Searching among point defects in crystals that contain aluminium for a given substitution energy

Among 11 point defects in crystals that contain aluminium, which reaches a substitution energy of 3.2 eV to within 0.2 eV? SevenNet calculations with SevenNet-0+D3(BJ), one candidate at a time, will tell.

Previous calculations provide the change in volume per atom for each candidate, shown in the table.

| candidate | crystal structure | defect | change in volume (%) |
|---|---|---|---|
| AlBiO3 | R3c | Cd-doped, cell of 40 atoms | 3.64 |
| ScAlN2 | C2/m | C-doped, cell of 48 atoms | 0.76 |
| Al2Ga3InN6 | P-4m2 | Sc-doped, cell of 48 atoms | −0.41 |
| ScAlInN3 | P3m1 | C-doped, cell of 48 atoms | 0.94 |
| Al5GaAs6 | P3m1 | Zn-doped, cell of 36 atoms | 0.17 |
| Al2GaInO6 | R3 | Si-doped, cell of 40 atoms | −2.35 |
| Al3In2Sb2As3 | R3m | Te-doped, cell of 30 atoms | 0.21 |
| Na7Al3O8 | P-1 | Si-doped, cell of 36 atoms | 0.22 |
| Al2B2AsPN2 | P-6m2 | Te-doped, cell of 32 atoms | 2.48 |
| Al6Sb2As3P | Cm | S-doped, cell of 24 atoms | −1.66 |
| ScTa2AlO8 | Imm2 | F-doped, cell of 36 atoms | 0.13 |

In earlier results for point defects in crystals that contain aluminium, changes in volume per atom and substitution energies mostly rise together: a larger change in volume per atom, a higher substitution energy. The selection follows this trend.

Si-doped Al2GaInO6 comes first and gives −1.9 eV. Below the target. Next is C-doped ScAlN2, whose change in volume per atom is larger at 0.76 %, with a result of 3.3 eV. This is the crystal that was looked for. Total: two runs.